### Target substitution energy: candidates from carbon-doped crystals

Runs with PBEsol in VASP are made on 13 carbon-doped crystals, one candidate at a time, to find one with a substitution energy of 1.05 eV to within 0.10 eV.

The change in volume per atom of each candidate is known from earlier calculations:

| candidate | crystal structure | defect | change in volume (%) |
|---|---|---|---|
| In2PN | R3m | C-doped, cell of 28 atoms | -0.2 |
| Sn3N4 | P6_3/m | C-doped, cell of 28 atoms | 1.3 |
| YSc2N3 | I4/mmm | C-doped, cell of 30 atoms | 0.8 |
| Al2GaN3 | I4/mmm | C-doped, cell of 30 atoms | 0.9 |
| HfMoN2 | P-6m2 | C-doped, cell of 36 atoms | 0.2 |
| AlGa2AsN2 | P3m1 | C-doped, cell of 24 atoms | -0.2 |
| Ti8N5 | P-4m2 | C-doped, cell of 26 atoms | 0.8 |
| Si6Ge7Sn | R3 | C-doped, cell of 42 atoms | -3.0 |
| Sc3Al2N5 | C2/m | C-doped, cell of 30 atoms | 0.7 |
| ScInN2 | R-3m | C-doped, cell of 28 atoms | 0.8 |
| AlGa2N3 | P3m1 | C-doped, +4.5% biaxial strain in the (0001) plane, cell of 24 atoms | 0.5 |
| ScAl5N6 | Cm | C-doped, cell of 36 atoms | 0.8 |
| ZrTi4N5 | I4/m | C-doped, cell of 30 atoms | 0.4 |

As a guide: in earlier results for carbon-doped crystals, a larger change in volume per atom usually came with a higher substitution energy.

Starting with C-doped Ti8N5: 2.21 eV. As the result is above the target, the next candidate should have a smaller change in volume per atom. C-doped AlGa2AsN2, at -0.2 %, comes out at 1.03 eV. That is the one. Two runs in all.